At what strain along [1-100] under uniaxial stress does the volume per atom of GaIn3Se4 (P3m1) come to 28.682 Å³, give or take 0.030 Å³? This search answers the question with MACE-MPA-0+D3(BJ) calculations run in MACE 0.3.16. Runs are available at -2, -1, 0, +1 and +2 % and at no other settings.

Starting at +1 %, we get a result of 29.093 Å³. The value obtained so far is too high. Since stretching a crystal usually gives it more volume, the next run uses 0 %, which gives 28.949 Å³. The linear estimate from the last two runs is about -1.9 %. The nearest setting we can use is -2 %, and it gives 28.668 Å³. The result is close enough to the target of 28.682 Å³, and no further runs are needed.